Determination of the pressure at which CdTe (zinc blende) attains a given change in volume per atom

Calculations with PBEsol in VASP are used to determine the pressure at which the change in volume per atom of CdTe (zinc blende) equals −7.4 %, within 0.3 %. The settings at which a calculation may be performed are restricted to 1, 2, 3 and 4 GPa.

A starting value of −6.0 % is obtained at 3 GPa.

A value above the target is obtained, and a second point is needed to see the trend. At 4 GPa, the result is −7.6 %.

The target of −7.4 % is thus met within the tolerance, and the search is complete after two runs.

Interpolation between the calculated points places exactly −7.4 % at roughly 3.88 GPa.